This part of the data set looks for a crystal among 10 crystals of space group P-4m2 whose minimum direct gap is 2.449 eV, to within 0.200 eV. Candidates are calculated one after the other with PBE in VASP 6.6.1.

The following table lists the candidates together with their mean nearest-neighbour distance, which earlier calculations had already provided.

```
candidate      mean nearest-neighbour distance (Å)
Li4Hf2SiGeO10                                1.851
Li4Zr2SiGeO10                                1.853
Zn2SeS                                       2.400
Si3Ge4Sn                                     2.465
RbScZnN2                                     2.317
YInN2                                        2.229
Zn2TeS                                       2.473
Zr3HfSe8                                     2.692
Zr2HfSiO8                                    1.989
GaAlSb2                                      2.695
```

The choice of candidates followed a trend seen in earlier results for crystals of space group P-4m2, where a larger mean nearest-neighbour distance mostly comes with a smaller minimum direct gap.

Calculating Si3Ge4Sn first yields a minimum direct gap of 0.335 eV. The value falls short, so Li4Zr2SiGeO10 is calculated next, as its mean nearest-neighbour distance of 1.853 Å is smaller. This gives 4.546 eV. A straight line through the last two results puts the target at a mean nearest-neighbour distance of about 2.158 Å. Of the candidates left, YInN2 comes closest, with 2.229 Å, and gives 1.386 eV. The result is too low. A crystal with a smaller mean nearest-neighbour distance is chosen next, namely Zr2HfSiO8, with 1.989 Å, and the calculation gives 1.642 eV. For this search, the expected mean nearest-neighbour distance lay between 1.853 Å and 1.989 Å, as indicated by the results so far and by the rule used to choose candidates. Since no untried candidate has a mean nearest-neighbour distance in that window, the search was ended there. The closest value came from Zr2HfSiO8, at 1.642 eV.